# Finding the pressure that gives FeCo (Cmmm) a chosen volume per atom

For FeCo (Cmmm), I searched for the pressure that gives a volume per atom of 10.970 Å³ within 0.020 Å³, using calculations with EAM in LAMMPS. Only 0, 2, 4, 6 and 8 GPa could be used as settings in my runs.

I started at 0 GPa and got 11.352 Å³. The value so far was too high. Since pressure lowers the volume per atom, I moved to 4 GPa, which gave 11.122 Å³.

Using the last two runs for a linear estimate, I expected the target at roughly 6.6 GPa. At 6 GPa, the closest setting I had, the result was 11.016 Å³. To go further in the same direction, I ran 8 GPa next and obtained 10.915 Å³. So the search ended here. The settings 6 GPa and 8 GPa are next to each other, and their results bracket 10.970 Å³ without either being close enough. I report 6 GPa as the closest, with 11.016 Å³. Drawing a straight line between the two results, I estimate that the target would be reached at about 6.9 GPa.